Which of these 11 crystals of two elements has a mean nearest-neighbour distance of 2.6698 Å, within 0.0100 Å? We calculate the mean nearest-neighbour distance for one candidate at a time, using MS1 in VASP.

The table below lists the mean atomic mass of each candidate, which we already know.

| candidate | mean atomic mass (u) |
|---|---|
| TaRh3 (Cu3Au type) | 122 |
| Al5W (R-3c) | 53 |
| Cu2Ag (Immm) | 78 |
| Au2Pt (Immm) | 196 |
| RuMo (Pmma) | 99 |
| MoP2 (C2/m) | 53 |
| MnCo (CsCl type) | 57 |
| AlPd (CsCl type) | 67 |
| RuO2 (rutile) | 44 |
| ZrAs (NiAs type) | 83 |
| PtMo3 (Pm-3n) | 121 |

Earlier results tell us something useful about crystals of two elements: when the mean atomic mass is higher, the mean nearest-neighbour distance is mostly larger as well. This guides which candidate we pick.

We start with Au2Pt. Its mean nearest-neighbour distance comes out as 2.8163 Å. We are above the target, which points to a lower mean atomic mass. The next candidate is TaRh3, with a mean atomic mass of 122 u, and it gives 2.7238 Å. The linear estimate from the last two results is a mean atomic mass of about 79 u. Among those left, Cu2Ag is nearest at 78 u, and its result is 2.5602 Å. Following a straight line through the two latest results, we want a mean atomic mass near 107 u. RuMo, with 99 u, is the closest one left. It gives 2.6726 Å. That is the crystal we wanted. The search ends here.